Here the question is which of 16 crystals that contain oxygen has an effective electron mass of 0.461 mₑ, within 0.030 mₑ. To answer it, I calculate the effective electron mass with PBE+D3(BJ) in CP2K, one crystal at a time.

The table shows the minimum direct gap of the candidates, taken from earlier calculations.

| candidate | structure | minimum direct gap (eV) |
|---|---|---|
| AlSbO4 | P3_221 | 2.48 |
| BaCaMgTeO6 | F-43m | 1.72 |
| SiGeSn2O8 | Cmm2 | 1.00 |
| Li2HIO | Pnma | 4.43 |
| Li2MgGeO4 | C2/m | 3.27 |
| AlInCdO4 | R3m | 1.10 |
| Ca4SbPO | I4mm | 1.31 |
| SI2O6 | C2/c | 1.95 |
| LiAlH2CO5 | Imma | 5.13 |
| SiGeO4 | C2 | 4.08 |
| BaInBO3F2 | P-62c | 3.92 |
| SnSiO4 | P2 | 2.10 |
| ZnSiO3 | Cm | 1.02 |
| SiO2 | P6_3/mmc | 6.72 |
| AgBiH4O4 | P2/m | 0.85 |
| CsAsH2O4 | P2_1 | 3.89 |

For crystals that contain oxygen, earlier results suggest that the effective electron mass is mostly larger where the minimum direct gap is larger. I let this guide the search.

First I calculate Ca4SbPO, which gives 0.227 mₑ. The value falls short of the target, so I move to SnSiO4, whose minimum direct gap of 2.10 eV is larger. The calculation gives 0.451 mₑ. That matches the target of 0.461 mₑ, and I stop after two runs.